Among 15 crystals of four elements, one with a band gap of 4.230 eV within 0.200 eV is sought. The calculations use HSE06 in VASP 6.6.1, one candidate at a time.

Each candidate's formation energy, taken from earlier calculations, appears in the following table.

<table>
<tr><th>candidate</th><th>structure</th><th>formation energy (eV/atom)</th></tr>
<tr><td>Sr2TiSnO6</td><td>Fm-3m</td><td>-2.804</td></tr>
<tr><td>Cd4SiGeO8</td><td>P2/m</td><td>-1.536</td></tr>
<tr><td>Y2CuAgO4</td><td>P-3m1</td><td>-2.511</td></tr>
<tr><td>In4GeSb2Te</td><td>I-42m</td><td>-0.221</td></tr>
<tr><td>InAg2BS4</td><td>I-4</td><td>-0.430</td></tr>
<tr><td>SiGe2SnO8</td><td>Immm</td><td>-1.930</td></tr>
<tr><td>YAlIn2N4</td><td>Cmmm</td><td>-0.581</td></tr>
<tr><td>ZnBePbSe3</td><td>P3m1</td><td>-0.614</td></tr>
<tr><td>Mg2SiPbP4</td><td>I-4</td><td>-0.324</td></tr>
<tr><td>BaSrSnO4</td><td>Cmc2_1</td><td>-2.451</td></tr>
<tr><td>Ba2TiPbO6</td><td>Fm-3m</td><td>-2.505</td></tr>
<tr><td>AlGaAg2S4</td><td>I-42m</td><td>-0.725</td></tr>
<tr><td>GaInAsP</td><td>Ima2</td><td>-0.384</td></tr>
<tr><td>InCdAsTe</td><td>R3m</td><td>-0.434</td></tr>
<tr><td>Ba2HfTiO6</td><td>Fm-3m</td><td>-3.417</td></tr>
</table>

Guiding the choice is a rule from earlier results for crystals of four elements: as formation energy rises, band gap mostly falls.

1. The first candidate is Mg2SiPbP4, with a band gap of 1.644 eV.
2. The value lies below the target. A candidate with a lower formation energy is needed. BaSrSnO4, at -2.451 eV/atom, gives 4.444 eV.
3. Since the result is above the target, Cd4SiGeO8 is chosen next for its higher formation energy of -1.536 eV/atom. Its result is 2.432 eV.
4. Since the result is too low, SiGe2SnO8 is chosen next for its lower formation energy of -1.930 eV/atom, and it gives 4.177 eV.

Here the result is within the tolerance around the target 4.230 eV, so this is the crystal sought.